## Searching crystals of three elements for a target minimum direct gap

Calculations with VASP at the BLYP level are applied to 13 crystals of three elements, one at a time, to find a crystal whose minimum direct gap is 1.791 eV within 0.100 eV.

Earlier calculations provide the mean nearest-neighbour distance for every candidate, as summarised below.

```
candidate         structure  mean nearest-neighbour distance (Å)
LiGaC          half-Heusler                                2.189
ZrSi2O6                C222                                1.674
TiSiC2                P-4m2                                1.968
ZrSiO4                F-43m                                1.696
Ti3SnO8                Immm                                1.991
BaTiO3     cubic perovskite                                2.208
GeSiC2                  R3m                                1.934
SnSiO4                F-43m                                1.679
Si2SnO6                C222                                1.668
Al3BiO6                  R3                                1.945
PbTiO3     cubic perovskite                                2.168
Al3GaO6                  R3                                1.898
MgCN2                  R-3m                                1.483
```

For crystals of three elements, earlier results show that the mean nearest-neighbour distance and the minimum direct gap mostly move in opposite directions, with a larger mean nearest-neighbour distance usually coinciding with a smaller minimum direct gap, and the search made use of this.

1. Calculated first, SnSiO4 has a minimum direct gap of 2.575 eV.
2. Because the last value is too high, Al3GaO6 is chosen next for its larger mean nearest-neighbour distance of 1.898 Å, yielding 4.478 eV.
3. That Al3GaO6 moves the result away from the target shows the limits of the rule of thumb, since the mean nearest-neighbour distance is not all that counts. Because the last value is too high, BaTiO3 is chosen next for its larger mean nearest-neighbour distance of 2.208 Å, yielding 1.797 eV.

This value matches the target of 1.791 eV within the tolerance, so this crystal is the one sought.